## Which biaxial strain in the (0001) plane gives Co3Ru (R-3m) the required density

SevenNet-l3i5 calculations in SevenNet 0.13.0 locate the biaxial strain in the (0001) plane that gives Co3Ru (R-3m) a density of 10.15 g/cm³, within 0.02 g/cm³. We can run calculations only at -3, -2, -1 and 0 %.

A first calculation at 0 % returns 9.69 g/cm³. The current result is too low, and stretching a crystal usually lowers its density. The search therefore tries -2 % next and obtains 9.99 g/cm³. From the last two runs, a linear estimate gives about -3.1 %. The closest setting is -3 %, and it gives 10.14 g/cm³. That result meets the tolerance, and the search ends after three runs.